Among 8 crystals of space group P4/nmm, I want the one whose formation energy comes to -0.70 eV/atom within 0.07 eV/atom. The formation energy is calculated with PBE+U in VASP, candidate by candidate. The mean atomic mass is already known for every candidate:

```
candidate  mean atomic mass (u)
EuPd3P                    100.4
DyCrAgO4                   55.2
BaScCo2O5                  42.2
GdAuSbAs                  137.7
EuPd2Sn2                  120.4
CdNi2GeO5                  42.5
GdPt2P2                   121.9
BaErMn2O5                  54.9
```

My choice follows earlier results for crystals of space group P4/nmm, in which a higher mean atomic mass mostly came with a higher formation energy. For GdPt2P2, the first candidate, the formation energy is -0.94 eV/atom. Too low, so next a crystal with a higher mean atomic mass: GdAuSbAs, at 137.7 u. It gives -0.68 eV/atom. This is the crystal I was looking for, and the search ends after two runs.